We sought the share of Mg replaced by Cd at which the volume per atom of MgZnO2 (P3m1) reached 11.889 Å³ to within 0.100 Å³, using PBEsol calculations in the unnamed code. Only the settings 0, 33.3, 66.7 and 100 % were accessible to the calculations.

The search began at 66.7 %, with a result of 13.099 Å³.

As the value was too high and the direction unclear, we made a second run at 100 %. The result was 13.803 Å³.

From a straight line through the last two points, the target lay at about 9 %. The run at 0 %, the nearest setting, gave 11.828 Å³.

The value was within the tolerance, which ended the search.

All runs are collected in the following table in the order they were carried out.

| share replaced (%) | volume per atom (Å³) |
|---|---|
| 66.7 | 13.099 |
| 100 | 13.803 |
| 0 | 11.828 |